This section searches 11 crystals of space group P2_1/m for a crystal with an effective hole mass of 0.34 mₑ, to within 0.07 mₑ. Each candidate in turn is calculated in VASP 6.6.1 with rev-vdW-DF2.

Each candidate has a band gap known from earlier calculations. These values appear in the following table.

| candidate | band gap (eV) |
|---|---|
| PbSnS2 | 0.88 |
| PdSeO3 | 1.02 |
| Sn2SeS | 0.63 |
| WMoTe3Se | 0.69 |
| Ge3SnSe4 | 0.48 |
| ZnSnO2 | 1.12 |
| SrSnO2 | 1.68 |
| Ca3SO6 | 3.49 |
| PtSnSe2S2 | 0.30 |
| Tl4O3 | 0.73 |
| AgCNO | 3.06 |

Earlier results for crystals of space group P2_1/m show that those with a larger band gap mostly have a larger effective hole mass. This trend guides the choice of candidates.

For PdSeO3, the first candidate, the calculation gives 2.17 mₑ. Above the target as it is, this result calls for a crystal with a smaller band gap. The choice falls on Ge3SnSe4, with 0.48 eV, which gives 0.17 mₑ. A straight line through the last two results puts the target at a band gap of about 0.53 eV. Of the crystals left, Sn2SeS comes nearest, at 0.63 eV, and gives 0.38 mₑ. This crystal is the one sought, and the search ends after three runs.